Calculations with PBEsol in VASP were used to find the strain along [1-100] under uniaxial stress at which the volume per atom of Co3NiSi4 (R3) came to 10.60 Å³, to within 0.01 Å³. Runs were available for -4.5, -3, -1.5 and 0 %, and only for these.

At −3 %, the starting point, the result was 10.53 Å³.

The value so far was too low. Because stretching a crystal usually gives it more volume, the next run used 0 %, which gave 10.66 Å³.

From the last two runs, a linear estimate placed the target near −1.4 %. Since −1.5 % was the closest available setting, it was used, giving 10.59 Å³.

This lay close enough to 10.60 Å³, and the search was ended after three runs.